I looked for the pressure at which the change in volume per atom of Ti3Al2Mo3C4 (P3m1) hits −2.91 % (tolerance 0.20 %), using PBEsol in VASP. Runs are only available at 2.5, 5, 7.5 and 10 GPa.

At 5 GPa the result is −2.30 %. That is too high, and one run doesn't tell which way to go, so I tried 2.5 GPa: −1.19 %.

A straight line through the last two runs reaches the target at about 6.4 GPa. The nearest available setting is 7.5 GPa, which gives −3.35 %. So the search ends without a match. Between neighbouring settings 5 GPa and 7.5 GPa the result passes −2.91 %, but neither is close enough. Best is 7.5 GPa, giving −3.35 %. Interpolating linearly, −2.91 % would be reached at about 6.5 GPa.